We need the biaxial strain in the (0001) plane that brings the density of Cr2Se3 (R-3) to 5.82 g/cm³, within 0.01 g/cm³. Runs are made with PBEsol in SIESTA 5.4.2. Results can be obtained only for -3, -2, -1 and 0 %.

First run, at 0 %: 5.75 g/cm³. Current result: too low. From physics, stretching a crystal usually lowers its density. So the search moves to -1 %. Result: 5.82 g/cm³. That meets the target of 5.82 g/cm³ within the tolerance. No further runs are needed.